What pressure puts the mean nearest-neighbour distance of RuSn2 (I4/mcm) at 2.70 Å? Within 0.01 Å is good enough. We try settings one by one with PET-MAD-S 1.6 in UPET 0.3.1. We can't pick any setting we like. We can run at 0, 5, 10, 15 and 20 GPa, and only there.

The first run is at 0 GPa, and it gives 2.79 Å. Our value is too high. Because pressure usually brings the atoms closer together, the next step is 10 GPa. It gives 2.72 Å.

Put a straight line through those two points. The target sits at roughly 12.9 GPa. We run 15 GPa, the nearest setting, and get 2.70 Å. Close enough to 2.70 Å. We can stop.